Locating a required elastic constant C13 among crystals of space group P3m1 that contain sulfur

This search aims to identify, among 11 crystals of space group P3m1 that contain sulfur, one whose elastic constant C13 equals 58 GPa within 1 GPa. The elastic constant C13 of each candidate is computed individually with Stillinger-Weber in LAMMPS 22 Jul 2025. Values of the mean nearest-neighbour distance from earlier calculations are available for all candidates and are collected below.

| candidate | mean nearest-neighbour distance (Å) |
|---|---|
| Hg6Te2SeS3 | 2.59 |
| Cd8Te4SeS3 | 2.61 |
| Zn6Te2SeS3 | 2.43 |
| Cd3HgTe2S2 | 2.60 |
| ZnCd5Se4S2 | 2.53 |
| Zn3CdTeS3 | 2.42 |
| Cd3HgTe3S | 2.69 |
| Zn3Hg3Se5S | 2.50 |
| Zn5Hg3S8 | 2.37 |
| Cd6Te2SeS3 | 2.58 |
| Zn2Cd4TeS5 | 2.46 |

Earlier results show a trend for crystals of space group P3m1 that contain sulfur: those with a larger mean nearest-neighbour distance mostly have a lower elastic constant C13. Candidates are chosen with this in mind.

For Zn5Hg3S8, the first candidate, the result is 64 GPa.

This is above the target, so a crystal with a larger mean nearest-neighbour distance is taken next. The choice is Zn3CdTeS3, whose mean nearest-neighbour distance is 2.42 Å, and it gives 58 GPa.

This crystal is therefore the one sought, and the search ends here.